# Which of the films that contain germanium had the wanted ionisation energy

The goal was to find, among 8 films that contain germanium, a crystal with an ionisation energy of 4.21 eV, give or take 0.07 eV. Candidates were calculated one by one with RPBE in SIESTA 5.4.2. The structures used here had first been relaxed with PBE.

The table below shows the band gap for every candidate, taken from earlier calculations.

\begin{tabular}{lrrr}
\hline
candidate & crystal structure & film & band gap (eV) \\
\hline
SiGe(11-20) & P3m1 & 4.0 Å, H-capped & 2.29 \\
Ge2N2O(010) & Cmc2\_1 & 5.8 Å & 1.50 \\
LiGeBO4(100) & I-4 & 6.8 Å & 3.45 \\
GeSn(110) & zinc blende & 4.4 Å, H-capped & 1.64 \\
GeSnN2(010) & Ima2 & 11.7 Å & 0.62 \\
Ge5C(100) & Imm2 & 3.8 Å & 0.75 \\
Si3Ge2Sn(11-20) & P3m1 & 8.1 Å, H-capped & 1.31 \\
SiGeN2O(010) & Cm & 6.0 Å & 1.79 \\
\hline
\end{tabular}

The choice of candidates drew on a pattern seen earlier in films that contain germanium: where the band gap was larger, the ionisation energy was mostly higher as well.

The calculation for Ge2N2O(010), the first candidate, gave 6.19 eV. Too high, and the search moved to a smaller band gap, choosing GeSnN2(010) (0.62 eV), which gave 4.20 eV. This crystal met the target, and the search ended there.